We ask at which strain along [11-20] under uniaxial stress the density of MoP (WC type) reaches 7.200 g/cm³, within 0.006 g/cm³, and answer this with PBE calculations in GPAW 26.7.0. It should be kept in mind that the calculations were restricted to 0, +1.2, +2.4 and +3.6 %.

We begin at +2.4 %, where the calculation yields 7.154 g/cm³.
The current value is too low, and the physics offers a clear guide here: stretching a crystal usually lowers its density. Following this, the search turns to 0 %, where the value is 7.240 g/cm³.
The last two runs, joined by a straight line, point to roughly +1.1 %. At +1.2 %, the closest setting available, the value is 7.197 g/cm³.
With the result now inside the tolerance, the search ends. It required three runs in all.